### The density of MgO (rock salt) as a function of strain along [110] under uniaxial stress

Calculations with PBEsol, done in Quantum ESPRESSO, are used to find the strain along [110] under uniaxial stress at which the density of MgO (rock salt) comes to 3.487 g/cm³, within a tolerance of 0.004 g/cm³. For reference, the available settings are 0, +1.2, +2.4 and +3.6 %, and no others.

At 0 %, the first calculation yields 3.571 g/cm³. So far the result is too high, and stretching a crystal usually lowers its density. The search therefore continues with +2.4 %, and the value becomes 3.516 g/cm³. A linear estimate from the last two runs puts the target near +3.7 %. The closest setting that can be used is +3.6 %, and it gives 3.489 g/cm³. That is close enough to the target of 3.487 g/cm³, and the search stops here.